The question here is which of 14 crystals of two elements has a density of 5.5 g/cm³, within 0.4 g/cm³. The density is calculated one candidate at a time with AM05 in VASP 6.6.1.

Each candidate's mean atomic mass, which is known beforehand, is given below.

```
candidate,structure,mean atomic mass (u)
WMo,P4/nmm,140
In2Rh,P4/mmm,111
Se3S,Im-3m,67
MoSn2,P6_222,111
InIr3,Cu3Au type,173
NbO2,rutile,42
TaC,P-62m,96
ZrNi,CsCl type,75
BN,zinc blende,12
FeNi,CsCl type,57
TiAs,rock salt,61
Cd2C,antifluorite,79
CdS,wurtzite,72
GeS,R3m,52
```

Earlier results for crystals of two elements show that those with a higher mean atomic mass mostly have a higher density. This guides the choice of the next candidate.

We start with FeNi, which gives 8.6 g/cm³.

To bring the value down, we go to a lower mean atomic mass. The candidate NbO2, at 42 u, gives 5.8 g/cm³.

The search is complete after two runs, with this crystal as the result.